This search concerns TaNbO5 (Immm): which pressure gives a mean nearest-neighbour distance of 1.9534 Å, within 0.0007 Å? Each run is a MACE-MPA-0 calculation in MACE 0.3.16. We can only run the calculations at 0, 1.5, 3 and 4.5 GPa.

The first run, at 0 GPa, gives 1.9583 Å. Our value is too high, and pressure usually brings the atoms closer together. The search therefore moves to 3 GPa, where we get 1.9488 Å. A straight line through the last two runs reaches the target at about 1.5 GPa. The nearest available setting is 1.5 GPa, which gives 1.9535 Å. This is within the tolerance, so the search ends here.